**Adjustment of the static permittivity of HfO2 (P4_2/nmc) through the pressure**

For HfO2 (P4_2/nmc), the pressure is sought at which a static permittivity of 83 is obtained, with a tolerance of 4. All runs were carried out with r2SCAN in the unnamed code. Runs are possible at 0, 2, 4 and 8 GPa only, and no other settings were considered.

Starting at 0 GPa, the calculation yields 127. With the first run placed at the extreme setting and its value too high, all remaining candidates lay on one side. Of these, 2 GPa was calculated next and yielded 85. Since the deviation from 83 is within the tolerance, this setting was accepted and the search was terminated after two runs.